I looked for a gap between filled and empty levels of 0.781 eV, within 0.070 eV, among 10 phosphorus-doped crystals. Each candidate was calculated in turn, using HSE06 in VASP. Earlier calculations give the change in volume per atom for each candidate:

| candidate | crystal structure | defect | change in volume (%) |
|---|---|---|---|
| Al6C3N2 | R-3m | P-doped, cell of 44 atoms | 2.6 |
| In2O3 | R-3c | P-doped, cell of 30 atoms | 5.1 |
| InAgSe2 | I-42d | P-doped, cell of 40 atoms | -0.9 |
| Al2O3 | R-3c | P-doped, cell of 40 atoms | 2.2 |
| Li3NbO4 | I-43m | P-doped, cell of 32 atoms | 7.1 |
| GeN2 | Pa-3 | P-doped, cell of 24 atoms | 0.2 |
| Mg8SiGe3 | Pm-3m | P-doped, cell of 24 atoms | -1.4 |
| PbTe | rock salt | P-doped, cell of 32 atoms | -0.1 |
| Zr3GeO8 | I-42m | P-doped, cell of 24 atoms | 9.1 |
| Mg3BN3 | P4/mmm | P-doped, cell of 56 atoms | 3.7 |

Earlier results help here. For phosphorus-doped crystals, those with a larger change in volume per atom mostly show a larger gap between filled and empty levels. So the change in volume per atom guides the search.

P-doped Al6C3N2 came first, with a result of 0.000 eV. That is too low, so I picked a crystal with a larger change in volume per atom: P-doped In2O3, at 5.1 %. It gave 0.823 eV. This one fits, so I stopped here.